## An ionisation energy target and a screen of films with (001) faces

Among 11 films with (001) faces, which one reaches an ionisation energy of 5.2 eV, within 0.1 eV? Candidates are calculated one by one with PBE in VASP.

From earlier calculations, the band gap of each candidate is already known:

```
candidate         crystal structure                    film  band gap (eV)
GaBiO3(001)                    C2/m                  13.8 Å            1.9
HfTiO4(001)                  P2_1/c                   5.2 Å            2.9
Na4SnS4(001)                P-42_1c                   3.5 Å            2.1
NaBiO2(001)                    C2/c                   4.8 Å            2.4
LiO2(001)                      Pnnm                   5.3 Å            0.4
Mg3Si3Se2O7(001)                  –  7 Å, Se at the surface            1.0
TlCl(001)                 rock salt                  16.3 Å            2.7
PbS(001)                  rock salt                  11.8 Å            1.3
In2WO6(001)                P4_2/mnm                   4.8 Å            0.9
TiCu4S4(001)                  I-42m                   5.3 Å            0.7
TiO2(001)                  P4_2/mnm                   4.5 Å            1.3
```

The choice is guided by a trend seen in earlier results for films with (001) faces: a larger band gap mostly goes with a higher ionisation energy.

A first run on Na4SnS4(001) yields 5.6 eV.

Too high. Moving to a smaller band gap, the next candidate is PbS(001) at 1.3 eV, giving 4.5 eV.

The last two results, joined by a straight line, reach the target at a band gap of about 1.8 eV. So next is GaBiO3(001), with 1.9 eV, giving 5.1 eV.

It falls within the tolerance, so the crystal has been found.